### Target volume per atom of CoNiRuSi6 (P3m1): determination of the pressure

At which pressure does the volume per atom of CoNiRuSi6 (P3m1) reach 13.05 Å³, within 0.06 Å³? Calculations with PBE in VASP 6.6.1 answer this. Runs can be performed at 0, 5, 10, 15 and 20 GPa and at no other setting.

At 0 GPa, the first result is 13.76 Å³. So far the value is too high, and pressure lowers the volume per atom. This points to 5 GPa, which gives 13.36 Å³. By a straight line through the last two results, the target lies at about 8.9 GPa. Run at the nearest setting, 10 GPa: 13.02 Å³. The result is within the tolerance, so the search stops here, after three runs.